Among 11 films with (11-20) faces that contain silicon, a crystal with an electron affinity of 3.58 eV within 0.05 eV is sought. The electron affinity is calculated for one candidate at a time, with PBE in CP2K 2026.2.

The table below lists the mean nearest-neighbour distance of each candidate, taken from earlier calculations.

| candidate | crystal structure | film | mean nearest-neighbour distance (Å) |
|---|---|---|---|
| SiGeSn3C3(11-20) | R3m | 3.6 Å | 1.94 |
| Si2GeC(11-20) | P3m1 | 3.5 Å | 1.93 |
| SiGe2C(11-20) | P3m1 | 3.6 Å | 1.99 |
| SiSn2C(11-20) | P3m1 | 7.8 Å | 2.28 |
| SnGeSiC(11-20) | P3m1 | 7.4 Å | 2.06 |
| SrCaAl4Si4(11-20) | – | 8 Å, Ca at the surface | 2.60 |
| Si4GeC(11-20) | P3m1 | 3.6 Å | 2.05 |
| SrAl2Si2(11-20) | – | 8 Å, Sr at the surface | 2.60 |
| SiGe2Pb(11-20) | P3m1 | 8.3 Å | 2.50 |
| Si3Ge2C(11-20) | P3m1 | 3.6 Å | 2.09 |
| CaSiGe(11-20) | R3m | 9.8 Å | 2.62 |

A trend is known from earlier results for films with (11-20) faces that contain silicon: a larger mean nearest-neighbour distance mostly goes with a smaller electron affinity. It is applied here to guide the choice.

The electron affinity of SiSn2C(11-20), taken first, comes out as 4.31 eV.

As the last value lies above the target, CaSiGe(11-20), with a larger mean nearest-neighbour distance of 2.62 Å, follows. It yields 3.24 eV.

By linear estimate, the target corresponds to a mean nearest-neighbour distance of about 2.51 Å. The next candidate is therefore SiGe2Pb(11-20), whose mean nearest-neighbour distance is 2.50 Å. It gives 4.20 eV.

A larger mean nearest-neighbour distance is sought because the last value is too high. The candidate SrCaAl4Si4(11-20) (2.60 Å) is taken and gives 3.56 eV.

This crystal is therefore the one sought, and the search ends after four runs.